## MgF2 (rutile): band gap against biaxial strain in the (001) plane

Target: band gap of MgF2 (rutile) at 6.755 eV ± 0.010 eV. Variable: biaxial strain in the (001) plane. Method PBE, program SIESTA. Runs are available only at -2, -1, 0, +1 and +2 %.

Run 1, at −2 %: 6.826 eV. Result of the first run is above the target. That run already sat at the limit of the range, so the search can only move one way. −1 % gives 6.761 eV. The result is close enough to 6.755 eV. Search ends.